### Selection from crystals of space group Pmm2 that contain iodine by formation energy

Calculations with PET-MAD-S 1.6 (UPET 0.3.1) were run on one candidate after the other to find which of 9 crystals of space group Pmm2 that contain iodine has a formation energy of −0.921 eV/atom, with a tolerance of 0.030 eV/atom.

Earlier calculations provide the mean nearest-neighbour distance of each candidate, as given in the table below.

```
candidate    mean nearest-neighbour distance (Å)
KNaAgI3                                     3.06
Cs2Pb2I3Br3                                 3.22
CaMgAsI                                     2.73
KLiAgI3                                     2.94
CaZnAsI                                     2.67
Cs2Pb2I3Cl3                                 3.12
KCuAgI3                                     2.87
CaCdAsI                                     2.77
Cs2Pb2I3F3                                  2.81
```

For crystals of space group Pmm2 that contain iodine, earlier results indicate that the formation energy is mostly lower where the mean nearest-neighbour distance is larger. This relation was used to choose candidates. For CaMgAsI, the first candidate, the result is −1.117 eV/atom. Since the value falls short, a candidate with a smaller mean nearest-neighbour distance comes next. That is CaZnAsI (2.67 Å), which gives −0.893 eV/atom. With −0.893 eV/atom, CaZnAsI meets the target after two runs.